### Searching crystals that contain scandium for a given mean nearest-neighbour distance

This search runs through 16 crystals that contain scandium one by one. It stops at a mean nearest-neighbour distance of 2.1990 Å, within 0.0400 Å. All calculations use PET-OMat-S in UPET 0.3.1.

Each candidate's mean atomic mass is listed below. No calculation is needed for it.

| candidate | mean atomic mass (u) |
|---|---|
| YSc2N3 (C2/m) | 37 |
| LaScO3 (cubic perovskite) | 46 |
| Rb2KScF6 (Fm-3m) | 37 |
| Y2ScInN4 (R3m) | 49 |
| Sc2ZnPd (Heusler) | 65 |
| Sc3GaO6 (R3) | 30 |
| ScNbSn4 (F222) | 102 |
| Sc3GaN4 (C2/c) | 33 |
| ScTe (P6_3/mmc) | 86 |
| Sc3PbB (Pm-3m) | 71 |
| ScAgO2 (R-3m) | 46 |
| RbScCuN2 (P-4m2) | 44 |
| ScTaGe2Te2 (P4mm) | 104 |
| Y4Sc3AlN8 (P2/m) | 39 |
| ScAl2In2N5 (R3m) | 40 |
| Sc2Nb2AgAu (P1) | 97 |

Earlier results cover crystals that contain scandium. In these, the mean nearest-neighbour distance is mostly larger where the mean atomic mass is higher. The search uses this as a guide.

1. The search starts with Y4Sc3AlN8. The result is 2.2972 Å.
2. The result is too high. Next is Sc3GaO6, with a lower mean atomic mass (30 u). It gives 2.0285 Å.
3. That is too low. The next candidate has a higher mean atomic mass: YSc2N3, at 37 u. It gives 2.2895 Å.
4. The result exceeds the target. So the search moves to a lower mean atomic mass, picking Sc3GaN4 (33 u). The result is 2.2186 Å.

The result matches 2.1990 Å. This crystal is the answer.